Among 9 crystals that contain bismuth, I search for a transverse speed of sound of 1.950 km/s within 0.040 km/s, using PBE in VASP for one candidate after another.

The table gives the mean nearest-neighbour distance of each candidate, taken from earlier calculations.

```
candidate	mean nearest-neighbour distance (Å)
K3Bi (P6_3/mmc)	3.633
LaScAlBiO6 (R3)	2.051
YBi (rock salt)	3.165
Ga3BiP2 (I-4m2)	2.480
K2BiSbO6 (R3)	2.171
InBiN2 (R-3m)	2.434
YRuBi (half-Heusler)	2.887
Sr6BiAsN2 (Fm-3m)	2.811
LaPtBi (half-Heusler)	3.017
```

Earlier results for crystals that contain bismuth show that those with a larger mean nearest-neighbour distance mostly have a lower transverse speed of sound. I used this to choose among the candidates.

Ga3BiP2 comes first, and its transverse speed of sound is 2.407 km/s.

That is too high, so I take a crystal with a larger mean nearest-neighbour distance next: YRuBi, with 2.887 Å. It gives 1.935 km/s.

It matches the target of 1.950 km/s, so the search ends with this crystal.